# Finding the share of N replaced by As that gives LaN (rock salt) a chosen density

The goal is the share of N replaced by As at which LaN (rock salt) has a density of 5.79 g/cm³, to within 0.03 g/cm³. Each run uses RPBE in SIESTA. The available settings are 0, 25, 50, 75 and 100 %. No others can be computed.

We start at 25 % and get 6.23 g/cm³. The value is too high. One run cannot tell the direction. We try 0 % next and get 6.60 g/cm³. By a linear estimate, the target lies at about 55 %. The closest available setting is 50 %, and it gives 5.98 g/cm³. The linear estimate from the last two runs is about 65 %. We take 75 %, the nearest available, and obtain 5.85 g/cm³. The value moved toward the target but did not reach it. A run further on, at 100 %, gives 5.78 g/cm³. The target is 5.79 g/cm³, and this result lies within the tolerance. We stop here.